Pressure needed for a given band gap in HfSiO4 (I4_1/amd)

We search for the pressure that brings the band gap of HfSiO4 (I4_1/amd) to 7.555 eV. The tolerance is 0.010 eV. All runs use HSE06@PBE in GPAW 26.7.0. Before these calculations, the structures had been relaxed with PBEsol. Runs are possible only at 0, 3, 6 and 12 GPa.

A run at 3 GPa comes first. It gives 7.500 eV. The value is too low. With one point the direction is unclear. At 6 GPa, the second run gives 7.559 eV. This falls within the tolerance of the target value, 7.555 eV. The search ends after two runs.